We look for the share of Hf replaced by Nb that gives HfTe2 (CdI2 type) a lattice parameter c of 6.803 Å, within 0.003 Å. Each run is an r2SCAN+D3(BJ) calculation in GPAW. Runs were possible at a fixed set of settings only. These were 0, 33.3, 66.7 and 100 %.

The search begins at 33.3 %, with a result of 6.738 Å. The result is below the target. We need a second point to learn the direction. At 66.7 %, we get 6.773 Å.

A linear estimate from the last two results points to about 95 %. We run the closest setting, 100 %, and get 6.802 Å. This is close enough to the target of 6.803 Å. The search stops after three runs.